Among 15 films that contain hafnium, we look for one whose density of states near the Fermi level equals 0.38 states/eV per atom, within 0.05 states/eV per atom, calculating one candidate after another with PBEsol in VASP 6.6.1.

The table below collects the mean nearest-neighbour distance of the candidates from earlier calculations.

| candidate | crystal structure | film | mean nearest-neighbour distance (Å) |
|---|---|---|---|
| Hf2Al3Cu(010) | Cm | 8.6 Å | 2.5932 |
| HfTiSiGe(010) | P2_1/m | 3.7 Å | 2.5749 |
| HfTiC2(10-10) | R-3m | 4.6 Å | 2.0720 |
| CaHfZnIr(110) | F-43m | 7.0 Å | 2.7280 |
| HfNiSi2(100) | Pmn2_1 | 7.7 Å | 2.4078 |
| HfMoN2(11-20) | P-6m2 | 5.4 Å | 2.0893 |
| LuZrHf2(11-20) | P-6m2 | 4.8 Å | 2.9874 |
| Hf4CdPt(100) | C2/m | 22.6 Å | 2.8726 |
| HfNbC2(001) | – | 9 Å, Hf at the surface | 2.2036 |
| HfPtSi2(010) | Pmn2_1 | 5.7 Å | 2.4753 |
| ZrHf(10-10) | R-3m | 4.5 Å | 2.9422 |
| HfN(10-10) | NiAs type | 10.8 Å | 2.2066 |
| HfTiSi4(110) | F222 | 8.5 Å | 2.5308 |
| HfMoSi(100) | Pnma | 10.4 Å | 2.5488 |
| HfC(110) | rock salt | 13.0 Å | 2.2387 |

Earlier results for films that contain hafnium show that those with a larger mean nearest-neighbour distance mostly have a higher density of states near the Fermi level. This guides the choice of the next candidate.

1. We start with Hf4CdPt(100), which gives 0.96 states/eV per atom.
2. To bring the result down toward the target, we choose a smaller mean nearest-neighbour distance: HfPtSi2(010) with 2.4753 Å, giving 0.50 states/eV per atom.
3. Joining the last two results by a straight line gives a mean nearest-neighbour distance of roughly 2.3717 Å. We take HfNiSi2(100) (2.4078 Å), the nearest candidate left, and obtain 0.38 states/eV per atom.

This crystal matches the target of 0.38 states/eV per atom, so no further candidate is needed.